Which of 10 crystals that contain gallium has a net spin moment per atom of 0.125 μB, within 0.030 μB? The net spin moment per atom is calculated with PBE in SIESTA, one candidate at a time.

Earlier calculations give the volume per atom of each candidate, as listed below.

| candidate | structure | volume per atom (Å³) |
|---|---|---|
| GaCuO2 | P3m1 | 12.7 |
| LaGa2FePt | I-4m2 | 19.4 |
| MnGa | CsCl type | 14.6 |
| Mn3GaN | Pm-3m | 10.9 |
| GaFe3C | Pm-3m | 10.8 |
| Mn3GaC | Pm-3m | 11.1 |
| TiAlGa2P4 | Pm | 21.7 |
| TiAl2GaSb4 | P-4m2 | 31.1 |
| Mn2GaB2 | Cmmm | 9.3 |
| GaNi3 | Cu3Au type | 11.6 |

Within crystals that contain gallium, volume per atom and net spin moment per atom mostly move in opposite directions in earlier results, with a larger volume per atom giving a smaller net spin moment per atom. This guides which candidate comes next.

First up is LaGa2FePt, with a result of 0.517 μB. That lies above the target. Choosing a larger volume per atom leads to TiAl2GaSb4, at 31.1 Å³, which gives 0.124 μB. This crystal is the one that was looked for, so the search ends here.